At what pressure does the lattice parameter b of HfTiV2O8 (P2) reach 5.3810 Å, within 0.0010 Å? We answer this with PBEsol calculations in VASP 6.6.1. Only a fixed set of settings can be run: 0, 1.5, 3 and 4.5 GPa.

The first try is at 0 GPa, and it gives 5.3900 Å.
With the value too high, we look to what we know: pressure usually shortens the lattice parameters. This points to 3 GPa, which gives 5.3735 Å.
A straight line through the last two points meets the target at roughly 1.6 GPa. So we try 1.5 GPa next. The result is 5.3812 Å.
That is within the tolerance, so the search stops here.